The biaxial strain in the (001) plane at which the band gap of NaBr (rock salt) reaches 4.23 eV, within 0.01 eV, is determined from AM05 calculations performed with VASP. Runs could be performed at -3.6, -2.4, -1.2 and 0 % only.

An initial run at 0 % yields 4.14 eV.

The value from the first run at an extreme setting was found to be too low, which left settings on one side only. -1.2 % was taken next and gave 4.18 eV.

Linear estimation based on the last two runs gives a setting of about -2.7 %. The run at -2.4 %, the closest available, results in 4.23 eV.

The result falls within the tolerance, and the search was terminated at this point.